This page tracks a search: what biaxial strain in the (001) plane brings the volume per atom of Na2Ti2Sb2O (I4/mmm) to 21.23 Å³, to within 0.05 Å³? The calculations use PBE in Quantum ESPRESSO. We can run the calculations only at -2.4, -1.2, 0, +1.2 and +2.4 %.

At 0 %, the first calculation yields 20.73 Å³.

The current value is too low. Physics tells us that stretching a crystal usually gives it more volume. On that basis we pick +2.4 % next and get 21.23 Å³. That is within the tolerance, so no further runs are needed.